We wanted to find the pressure at which the volume per atom of SnPbO3 (cubic perovskite) came to 13.642 Å³, within 0.050 Å³, and answered this with PET-OMat-S calculations in UPET 0.3.1. Calculations were limited to the settings 0, 3, 6 and 9 GPa.

We began at 0 GPa and obtained 14.061 Å³. The result so far was too high. Since pressure lowers the volume per atom, the next run used 6 GPa, which gave 13.538 Å³. The results at 0 GPa and 6 GPa enclosed the target, so 3 GPa was chosen next. This gave 13.785 Å³. The settings 3 GPa and 6 GPa were neighbours, and the target of 13.642 Å³ lay between their results. Neither result fell within the tolerance, so the search ended without a match. The closer of the two was 6 GPa, with 13.538 Å³. A straight line between the two results reached the target at about 4.7 GPa.